# Finding the pressure that gives HfTi3O8 (Cm) a target lattice parameter b

This search asks which pressure gives HfTi3O8 (Cm) a lattice parameter b of 3.795 Å, within 0.009 Å. The calculations are done with PBE in VASP 6.6.1. Runs can be done at 0, 5, 10 and 20 GPa, but not at any setting in between or beyond.

The first run, at 5 GPa, gives 3.838 Å.

The value we have is too high, and we know that pressure usually shortens the lattice parameters. That points us to 10 GPa. This run gives 3.794 Å. That falls close enough to 3.795 Å, and the search is done.